Finding a crystal with a chosen minimum direct gap among crystals that contain sulfur

Which of 12 crystals that contain sulfur has a minimum direct gap of 3.59 eV, within 0.10 eV? To answer this, the minimum direct gap is calculated for one candidate at a time with PBEsol0 in PySCF 2.15.1. Before these calculations, the crystal structures were relaxed with PBEsol. Known values of mean atomic mass for the candidates are as follows.

```
candidate    structure  mean atomic mass (u)
Zn2TeS            P3m1                    73
GaInS2          Pmn2_1                    62
AuCSN           P6_3mc                    64
ZnS        zinc blende                    49
Zn2SeS            P3m1                    60
Cd2SeS          P6_3mc                    84
TaCu3S4          P-43m                    62
Cd3HgS4          P-4m2                    83
Cd4TeS3           P3m1                    84
CdPbS2            P3m1                    96
LiCSN           P6_3mc                    16
Pb2SeS            P3m1                   131
```

In earlier results for crystals that contain sulfur, a smaller minimum direct gap was mostly found where the mean atomic mass was higher. This relation, limited to crystals that contain sulfur, is used to select candidates.

For Cd3HgS4, the first candidate, the minimum direct gap comes out at 2.04 eV. Too low, so the search moves to a lower mean atomic mass. ZnS, at 49 u, yields 3.83 eV. A straight line through the last two results puts the target at a mean atomic mass of about 54 u. Of the candidates left, Zn2SeS comes closest (60 u), and it gives 3.05 eV. The search ends here without a result. By the rule applied and the data gathered, the mean atomic mass of the wanted crystal ought to lie between 49 u and 60 u. No remaining candidate has a value in this window. The closest approach was 3.83 eV, for ZnS.